Among 11 crystals with the wurtzite structure, we look for a lattice parameter a of 3.78 Å, within 0.06 Å, and run rev-vdW-DF2 in VASP 6.6.1 on one candidate at a time. Each candidate comes with a known mean atomic mass, listed below.

| candidate | mean atomic mass (u) |
|---|---|
| BS | 21.44 |
| AlN | 20.49 |
| CuSe | 71.26 |
| SnC | 65.36 |
| SnO | 67.35 |
| SnSe | 98.84 |
| SiC | 20.05 |
| CdTe | 120.00 |
| BeSe | 43.99 |
| GaN | 41.87 |
| AlSb | 74.37 |

Earlier results for crystals with the wurtzite structure show that those with a higher mean atomic mass mostly have a larger lattice parameter a. This guides the choice of candidates.

We begin with BeSe, which gives 3.64 Å.

Since the value lies below the target, we choose a higher mean atomic mass and calculate SnC (65.36 u), which gives 3.58 Å.

Against expectation from the mean atomic mass, the value for SnC lies further from the target. We carry on with the search. Since the value lies below the target, we choose a higher mean atomic mass and calculate CuSe (71.26 u), which gives 3.76 Å.

That matches the target of 3.78 Å, and the search stops after three runs.